The question is at which biaxial strain in the (001) plane the band gap of AlInAsP (Pmm2) comes to 0.84 eV, within 0.01 eV. The runs use PBE in FLEUR MaX-R8.1. The available settings are -1.2, 0, +1.2 and +2.4 %. No other setting can be run.

Run 1 is at 0 %. It gives 0.88 eV. Above the target. One point gives no direction. Second run at -1.2 %: 0.91 eV. A linear estimate from the last two runs gives about +1.6 %. The run is made at +1.2 %, the nearest setting. Result: 0.85 eV. This matches 0.84 eV within the tolerance. The search stops after three runs.

The table lists all runs in the order in which they were made.

```
strain (%),band gap (eV)
0,0.88
-1.2,0.91
1.2,0.85
```